Adjustment of strain along [100] under uniaxial stress to meet a volume per atom specification for Zn6TeS5 (Cm)

Question: at which strain along [100] under uniaxial stress does the volume per atom of Zn6TeS5 (Cm) reach 21.470 Å³, within 0.020 Å³? Calculations with PBE in VASP are used to answer it. Only the following settings can be checked: -2, -1, 0, +1 and +2 %.

Run 1 was made at 0 % and gave 21.627 Å³. The value so far is too high. Since stretching a crystal usually gives it more volume, the next run moves to −2 %, which gives 21.435 Å³. The runs at −2 % and 0 % fall on either side of the target. At −1 %, in between, the value is 21.529 Å³. Between −2 % and −1 %, which are adjacent settings, the results straddle the target of 21.470 Å³. Neither falls within tolerance, so the search stops with no setting found. −2 % comes closest with 21.435 Å³, and a straight line between the two results gives roughly −1.6 %.